Question: which of 14 crystals that contain magnesium has an effective electron mass of 0.525 mₑ, within 0.020 mₑ? The effective electron mass is calculated with PBEsol in VASP, one candidate at a time.

Below is the minimum direct gap for each candidate, taken from earlier calculations.

```
candidate            minimum direct gap (eV)
Mg3Pb5O8 (Imm2)                         2.20
Mg3Hg2Te5 (I-4m2)                       0.67
MgTe3 (P-42_1m)                         0.58
LiMgSb (P6_3mc)                         1.32
Mg3Zn4Se4S3 (Imm2)                      1.81
Ca2MgCd2HgO6 (Cm)                       0.83
Mg2CdO3 (Immm)                          2.46
Mg3ZnF8 (Cmmm)                          5.67
Mg3Cd3Se5S (P3m1)                       1.23
MgZn3S4 (I-42m)                         2.35
Mg3Zn2Se2S3 (R3m)                       1.96
Mg3Zn3Cd2Se8 (Cmm2)                     1.42
MgSiO3 (R32)                            5.28
MgZn2CdSe4 (Cm)                         1.18
```

Earlier data on crystals that contain magnesium help here. Those with a larger minimum direct gap tend to have a larger effective electron mass. So the minimum direct gap points to the next candidate.

The first candidate is LiMgSb. Its effective electron mass comes out at 0.285 mₑ. The last result is too low. So a crystal with a larger minimum direct gap is next: Mg2CdO3, with 2.46 eV. It gives 0.258 mₑ. For Mg2CdO3 the value went the wrong way. The rule of thumb failed here. The minimum direct gap is not the only factor. The search continues. Since the result is too low, the next candidate has a larger minimum direct gap. This is MgSiO3, with 5.28 eV. Its result: 0.383 mₑ. Too low. Next comes a crystal with a larger minimum direct gap, Mg3ZnF8 (5.67 eV). Result: 0.534 mₑ. This is the crystal that was sought.